The aim is to find, among 10 crystals that contain aluminium, one with a mean nearest-neighbour distance of 2.6005 Å within 0.0300 Å. Candidates are calculated one by one using LAK in VASP.

The mean atomic mass of each candidate is already known and is listed below.

| candidate | structure | mean atomic mass (u) |
|---|---|---|
| MgAl2O4 | R3m | 20.32 |
| AlIn3P4 | Pm | 61.92 |
| Al2Ru | Fddd | 51.68 |
| Sc2Al2InN5 | R-3m | 32.87 |
| ScAl2Ga3N6 | P31m | 32.68 |
| Al5Sb4As | Cm | 69.69 |
| Sr2AlSbO6 | Fm-3m | 42.00 |
| Al2CoRu | P4/mmm | 53.49 |
| Al4AsP3 | P-43m | 34.47 |
| Li3Al2GaO6 | P31m | 20.04 |

The search draws on a trend seen in earlier results for crystals that contain aluminium, where a higher mean atomic mass mostly comes with a larger mean nearest-neighbour distance.

The calculation for Al4AsP3, the first candidate, yields a mean nearest-neighbour distance of 2.3981 Å. The last result is short of the target, so the search moves to Sr2AlSbO6, which has a higher mean atomic mass (42.00 u). It returns 2.0986 Å. Against the rule of thumb, Sr2AlSbO6 takes the value further from the target. Clearly the mean atomic mass is not all that matters, and the search goes on. Since the value is too low, Al5Sb4As is tried next because of its higher mean atomic mass of 69.69 u. Its result is 2.6264 Å. This crystal meets the target of 2.6005 Å, which concludes the search after three runs.